**Finding the pressure that gives ZnSnO2 (Pm) a chosen lattice parameter c**

At what pressure does the lattice parameter c of ZnSnO2 (Pm) reach 10.746 Å, within 0.020 Å? Calculations with PBE+D3(BJ) in VASP answer this. The choice of setting is limited to 0, 4, 8, 12 and 16 GPa.

Start at 16 GPa. This gives 10.670 Å. So far the result is too low. We know that pressure usually shortens the lattice parameters. That points to 12 GPa, which gives 10.760 Å. This is within the tolerance. The search ends. For exactly 10.746 Å, interpolation suggests about 12.62 GPa.